# Finding the thickness of a film with (10-10) faces that gives VAlC2 (P6_3mc) the wanted surface energy

This page tracks a search: what thickness of a film with (10-10) faces brings the surface energy of VAlC2 (P6_3mc) to 1.85 J/m², to within 0.01 J/m²? The calculations use PBEsol in VASP 6.6.1. We can run the calculations only at 5.7, 8.6, 11.4 and 14.3 Å.

The first run, at 14.3 Å, gives 1.93 J/m².

We begin at the edge of the range and get a value that is too high. This leaves one direction open, so we continue with 8.6 Å and obtain 1.84 J/m².

That is close enough to the target of 1.85 J/m², and the search ends.